We search 11 crystals of space group P3m1 that contain carbon for a formation energy of 0.95 eV/atom, within 0.04 eV/atom. Each candidate is calculated in turn with PBEsol in GPAW 26.7.0. Earlier calculations give the volume per atom of each candidate. The table lists these values.

```
candidate   volume per atom (Å³)
WMoSiC                    12.358
SnC                       15.865
Si4SnC5                   11.430
NbW3CN3                   10.277
GeSn2C5                   12.560
Sn2PbC3                   16.597
Ta2NbSiC4                 12.977
Ge2Sn5C3                  20.119
ZrSi3SnC3                 14.403
HfGe3Pb5C3                22.122
NbSi2SnC2                 14.653
```

In earlier results for crystals of space group P3m1 that contain carbon, the volume per atom and the formation energy mostly rise together. A larger volume per atom thus points to a higher formation energy. This guides the choice. We start with WMoSiC. The calculated formation energy is −0.11 eV/atom. This is too low. So a crystal with a larger volume per atom is next: Ge2Sn5C3, with a volume per atom of 20.119 Å³. It gives 0.63 eV/atom. Too low. The next candidate should have a larger volume per atom. HfGe3Pb5C3, at 22.122 Å³, gives 0.96 eV/atom. This is the crystal that was looked for. The search took three runs.